Search for a target density of states near the Fermi level in a set of crystals that contain ruthenium

Among 13 crystals that contain ruthenium, a crystal with a density of states near the Fermi level of 0.18 states/eV per atom, within 0.03 states/eV per atom, is sought. The candidates are calculated individually with r2SCAN+rVV10 in VASP. The crystal structures had been relaxed beforehand with r2SCAN. Known values of mean atomic mass for the candidates are listed in the following table.

```json
[
  {"candidate": "TaRuCN", "structure": "P4/mmm", "mean atomic mass (u)": 77},
  {"candidate": "Sr2NbRuO6", "structure": "I4/m", "mean atomic mass (u)": 47},
  {"candidate": "TiNb2Ru3", "structure": "P4/mmm", "mean atomic mass (u)": 89},
  {"candidate": "PtRu7", "structure": "P-6m2", "mean atomic mass (u)": 113},
  {"candidate": "TaNbRu2", "structure": "P4/mmm", "mean atomic mass (u)": 119},
  {"candidate": "TiTaCo5Ru", "structure": "Pmm2", "mean atomic mass (u)": 78},
  {"candidate": "TaNbCo3Ru3", "structure": "P-4m2", "mean atomic mass (u)": 94},
  {"candidate": "NiPdRuSi6", "structure": "Imm2", "mean atomic mass (u)": 48},
  {"candidate": "IrRuSiGe", "structure": "P2_1", "mean atomic mass (u)": 99},
  {"candidate": "TaCo3Ru3Mo", "structure": "P-4m2", "mean atomic mass (u)": 95},
  {"candidate": "RuB2", "structure": "Pmmn", "mean atomic mass (u)": 41},
  {"candidate": "Al3Ru2", "structure": "I4/mmm", "mean atomic mass (u)": 57},
  {"candidate": "Sr2TiRuO6", "structure": "I4/m", "mean atomic mass (u)": 42}
]
```

For crystals that contain ruthenium, previous results indicate that the density of states near the Fermi level is mostly higher where the mean atomic mass is higher. The choice of candidates is guided accordingly.

The first result, for NiPdRuSi6, is 0.23 states/eV per atom. The value lies above the target. Moving to a lower mean atomic mass, the next choice is Sr2TiRuO6 (mean atomic mass: 42 u), with the result 0.22 states/eV per atom. The result is too high, so a crystal with a lower mean atomic mass is taken next: RuB2, with a mean atomic mass of 41 u. It gives 0.19 states/eV per atom. With this result inside the tolerance, the crystal is identified and the search stops.